The question here is at which number of layers the mean nearest-neighbour distance of CuSnS2 (P4mm) reaches 2.4199 Å, within 0.0010 Å. We answer it with rev-vdW-DF2 calculations in VASP 6.6.1. Keep in mind that calculations can be run only at 1, 2, 3 and 5 layers, so the answer has to be one of these settings.

The search begins at 5 layers, with a result of 2.4353 Å. Because the first run already sat at the end of the range and came out too high, every remaining setting lies on one side of it. We therefore continued with 2 layers and obtained 2.4199 Å. That is close enough to the target of 2.4199 Å, and the search stops after two runs.